Finding the biaxial strain in the (100) plane at which VOF3 (Pnc2) reaches a target density

We look for the biaxial strain in the (100) plane that brings the density of VOF3 (Pnc2) to 3.050 g/cm³ (tolerance 0.008 g/cm³), using PET-OMat-S+D3(BJ) in UPET. Runs are possible only at -1.5, -0.75, 0, +0.75 and +1.5 %.

We start at 0 % and get 3.010 g/cm³. The value so far is too low. Since stretching a crystal usually lowers its density, the next run uses -1.5 %. It gives 3.088 g/cm³. A linear estimate places the target at about -0.77 %. Since -0.75 % is the nearest available setting, the next run uses it and gives 3.047 g/cm³. That is within the tolerance. The search ends after three runs.